**Data on Cd4As2S (P3m1): minimum direct gap versus thickness of a film with (11-20) faces**

The search described below seeks the thickness of a film with (11-20) faces at which Cd4As2S (P3m1) has a minimum direct gap of 1.319 eV, within 0.070 eV, with every run done with r2SCAN in the unnamed plane-wave code. The crystal structures used here had been relaxed beforehand with PBEsol. Runs are available at 4.4, 6.7, 8.9 and 11.1 Å and at no other settings, which means the setting in question can only be one of these.

At 4.4 Å, the first value obtained is 2.106 eV.
With the first run placed at an extreme setting and its result too high, the remaining choices all lay on one side of it. The search therefore continued with 6.7 Å, and the result there was 1.361 eV.
Since the value is within the tolerance, the search ends at this run, having used two runs in total.